Which of 10 crystals that contain calcium has a formation energy of -0.487 eV/atom, within 0.040 eV/atom? The formation energy is calculated with PBEsol in VASP for one candidate at a time.

Earlier calculations give the mean nearest-neighbour distance of each candidate, as listed below.

```
candidate     structure  mean nearest-neighbour distance (Å)
CaLiSn2           F-43m                               3.2054
CaCd3        Cu3Au type                               3.2219
SrCaAsI            Pmm2                               2.9158
CaLaPd4As4         C2/m                               2.6520
Ca3BiAs2P         P-6m2                               2.7450
CaZrNi6B           P4mm                               2.3124
CaYCu3S4          P-43m                               2.4865
Ca4Li2ZnCd         R-3m                               3.2256
Ca3ZnO4            Cmmm                               2.2954
CaIr2       cubic Laves                               2.8010
```

The choice of candidates rests on earlier results for crystals that contain calcium: in these, a larger mean nearest-neighbour distance usually comes with a higher formation energy.

First, CaCd3 is calculated. Its formation energy comes out as -0.226 eV/atom. Too high a result calls for a smaller mean nearest-neighbour distance. The choice falls on CaLiSn2, whose mean nearest-neighbour distance is 3.2054 Å, and it gives -0.327 eV/atom. Since the value is too high, CaIr2 is chosen next for its smaller mean nearest-neighbour distance of 2.8010 Å. It yields -0.413 eV/atom. A straight line through the last two results suggests a mean nearest-neighbour distance near 2.4530 Å. CaYCu3S4, at 2.4865 Å, is the nearest remaining candidate and yields -0.825 eV/atom. A linear estimate from the last two results places the target near a mean nearest-neighbour distance of 2.7445 Å. The closest remaining candidate is Ca3BiAs2P, at 2.7450 Å, which yields -0.479 eV/atom. With this result the search is complete after five runs, and this crystal is the one sought.